This section describes a search: at which biaxial strain in the (0001) plane does the in-plane stress of Ti2SiC (R-3m) come to 2.6 GPa, within 0.5 GPa? The calculations were done with PBEsol, using GPAW 26.7.0. Only the settings -1.6, -0.8, +0.8 and +1.6 % can be computed, and the search is restricted to these values.

We start at +1.6 % and obtain 4.9 GPa. The result so far is too high, and more stretching needs more tensile stress. On that basis the search continues with +0.8 %, which returns 2.5 GPa. This is within the tolerance, so the search ends here.